Among 10 crystals of space group P2_1/m, the workflow searches for one with a volume per atom of 14.97 Å³ within 0.10 Å³. The volume per atom is obtained from PBE+U calculations in VASP 6.6.1, one candidate at a time. For all candidates, the mean atomic mass is available before the search begins. The values are as follows.

```json
[
  {"candidate": "K2LaV2O7", "mean atomic mass (u)": 35.9},
  {"candidate": "Gd2Ag2Ge3", "mean atomic mass (u)": 106.9},
  {"candidate": "NbCoF7", "mean atomic mass (u)": 31.6},
  {"candidate": "CrAuF4", "mean atomic mass (u)": 54.2},
  {"candidate": "BaSrCo2F8", "mean atomic mass (u)": 41.2},
  {"candidate": "Ni2AsP2O10", "mean atomic mass (u)": 27.6},
  {"candidate": "Na3VS2O9", "mean atomic mass (u)": 21.9},
  {"candidate": "Mg2VCoO6", "mean atomic mass (u)": 25.4},
  {"candidate": "CsV3O8", "mean atomic mass (u)": 34.5},
  {"candidate": "V2CrTlO8", "mean atomic mass (u)": 40.5}
]
```

Previous results for crystals of space group P2_1/m point to a common trend, in which candidates with a higher mean atomic mass mostly have a larger volume per atom. This trend is used to pick the next candidate. For the first candidate, CsV3O8, the calculation gives 15.85 Å³. To bring the value down, the next candidate should have a lower mean atomic mass. The choice is Ni2AsP2O10, at 27.6 u, which gives 12.16 Å³. By a straight line through the two latest results, the target lies near a mean atomic mass of 32.9 u. So next is NbCoF7, at 31.6 u: 14.96 Å³. The search is complete after three runs, because this crystal matches the target within the tolerance.